**Finding a target change in volume per atom among barium-doped crystals that contain oxygen**

Using PBEsol in VASP 6.6.1, I compute the change in volume per atom of one candidate after another among 12 barium-doped crystals that contain oxygen until one is at 1.314 % to within 0.200 %. Earlier calculations give the following distances to the site's neighbours for the candidates:

```
candidate,crystal structure,defect,mean distance to neighbours (Å)
ZrTi2Pb3O9,Pm,"Ba-doped, cell of 30 atoms",2.746
Sr2TiTaO6,P4/mmm,"Ba-doped, cell of 40 atoms",2.847
SrNb3O6,R3m,"Ba-doped, cell of 70 atoms",2.675
HfSiO4,I4_1/amd,"Ba-doped, cell of 48 atoms",2.462
KLaO2,R-3m,"Ba-doped, cell of 28 atoms",2.628
CsRbSb2O6,Fm-3m,"Ba-doped, cell of 40 atoms",2.829
KClO3,R3m,"Ba-doped, cell of 35 atoms",2.822
K3Nb3B2O12,P31m,"Ba-doped, cell of 40 atoms",3.034
K2MoO4,C2/m,"Ba-doped, cell of 28 atoms",2.712
KBrO4,I4_1/a,"Ba-doped, cell of 24 atoms",2.776
LaMg2TaO6,R-3,"Ba-doped, cell of 40 atoms",2.599
La2BiO2,I4/mmm,"Ba-doped, cell of 25 atoms",2.586
```

Among barium-doped crystals that contain oxygen, a larger distance to the site's neighbours has mostly gone with a smaller change in volume per atom in earlier results, so I let that guide the choice.

1. Starting with Ba-doped Sr2TiTaO6, I get a change in volume per atom of 0.704 %.
2. Too low. I moved to Ba-doped KBrO4, whose distance to the site's neighbours is smaller (2.776 Å), and got 0.028 %.
3. I expected Ba-doped KBrO4 to come closer, but it moved away. The distance to the site's neighbours does not tell the whole story. To bring the value up I chose Ba-doped SrNb3O6, whose distance to the site's neighbours of 2.675 Å is smaller. Its result is 0.355 %.
4. That is too low, so next is a crystal with a smaller distance to the site's neighbours: Ba-doped LaMg2TaO6, at 2.599 Å. It gives 1.667 %.
5. By a straight line through the last two points, the target lies at a distance to the site's neighbours of about 2.619 Å. Of the candidates left, Ba-doped KLaO2 is closest with 2.628 Å. It gives 1.330 %.

That matches 1.314 % within tolerance, so I have my crystal.